At which biaxial strain in the (100) plane does the minimum direct gap of SnO2 (rutile) reach 8.16 eV, within 0.02 eV? Calculations with LC-ωPBE in VASP 6.6.1 answer this. These calculations start from structures relaxed with a different method, r2SCAN. Only the values -1, 0, +1 and +2 % can be sampled in the calculations.

We start at 0 %. The result is 8.43 eV. Too high so far. To find the direction, a second run is made at +1 %, giving 8.30 eV.

The last two runs, joined by a straight line, point to about +2.1 %. At +2 %, the nearest available setting, the result is 8.17 eV. The value is within the tolerance. No further runs are needed. The search took three runs.